### Which of the films with (11-20) faces has the electron affinity we want

Which of these 8 films with (11-20) faces has an electron affinity of 3.1 eV, within 0.1 eV? We find out by running BLYP in SIESTA on one candidate at a time. The geometry comes from another method: we relax each crystal structure with PBE before computing anything else.

We know the band gap of every candidate from earlier calculations. The table shows them.

| candidate | crystal structure | film | band gap (eV) |
|---|---|---|---|
| YAlO3(11-20) | R-3c | 5.3 Å | 4.10 |
| Li2NbBiO6(11-20) | R-3 | 10.5 Å | 0.77 |
| ZnGeN2(11-20) | R3m | 8.1 Å | 0.43 |
| Y2Ni2BiSb(11-20) | R3m | 4.5 Å | 0.49 |
| Na3I2Cl(11-20) | P-3m1 | 8.8 Å | 3.55 |
| YScInN3(11-20) | P3m1 | 10.1 Å | 1.00 |
| CaZrPN(11-20) | R3m | 3.5 Å | 1.71 |
| Cd2HgSeS2(11-20) | P3m1 | 8.5 Å | 1.38 |

We lean on a trend from earlier results. In films with (11-20) faces, the ones with a larger band gap mostly show a smaller electron affinity, and that tells us where to look. First up is CaZrPN(11-20). It comes out at 2.1 eV. Since we're below the target, we try Li2NbBiO6(11-20), with its smaller band gap of 0.77 eV. It gives 6.1 eV. We take a linear estimate through the last two results: a band gap of about 1.48 eV. The best match left is Cd2HgSeS2(11-20), at 1.38 eV, which gives 4.0 eV. So here is where the search ends. The results so far and the rule we follow put the band gap we want between 1.38 eV and 1.71 eV, but none of the untried candidates falls in that window. The closest we get is Cd2HgSeS2(11-20)'s, at 4.0 eV.